## Finding a target band gap among crystals that contain tin

Which of 12 crystals that contain tin has a band gap of 0.9 eV, within 0.2 eV? We calculate the band gap for one candidate at a time, with HSE06 in the unnamed plane-wave code. We did not relax the structures again. They had been relaxed with r2SCAN before.

Each candidate's mean atomic mass is known in advance. It is listed below.

```json
[
  {"candidate": "PtSnSe4", "structure": "Imma", "mean atomic mass (u)": 104.9},
  {"candidate": "Mg2SiSnO6", "structure": "R3", "mean atomic mass (u)": 29.1},
  {"candidate": "Sn2SeS3", "structure": "R-3m", "mean atomic mass (u)": 68.8},
  {"candidate": "Cd2GeSnAs4", "structure": "I-4", "mean atomic mass (u)": 89.5},
  {"candidate": "Si3SnSe7S", "structure": "P1", "mean atomic mass (u)": 65.7},
  {"candidate": "MgSnAsP", "structure": "I2_12_12_1", "mean atomic mass (u)": 62.2},
  {"candidate": "HgSn5Se6", "structure": "C2/m", "mean atomic mass (u)": 105.7},
  {"candidate": "IrSnSe", "structure": "P2_1/c", "mean atomic mass (u)": 130.0},
  {"candidate": "Mg2GeSnO6", "structure": "C2/m", "mean atomic mass (u)": 33.6},
  {"candidate": "In2Ni3Sn", "structure": "P6/mmm", "mean atomic mass (u)": 87.4},
  {"candidate": "BaCuSn3", "structure": "I4mm", "mean atomic mass (u)": 111.4},
  {"candidate": "MgCdSn2P4", "structure": "I-4", "mean atomic mass (u)": 62.3}
]
```

We choose the next candidate with a rule from earlier results. For crystals that contain tin, the band gap is mostly smaller when the mean atomic mass is higher.

We begin with Mg2SiSnO6 and obtain 5.5 eV. This is too high. So we pick a crystal with a higher mean atomic mass: BaCuSn3, with 111.4 u. It gives 0.0 eV. The straight line through the last two results reaches the target at a mean atomic mass of about 97.9 u, and PtSnSe4 (104.9 u) is closest among those left. It gives 1.0 eV. This is the crystal we want. It took three runs to find it.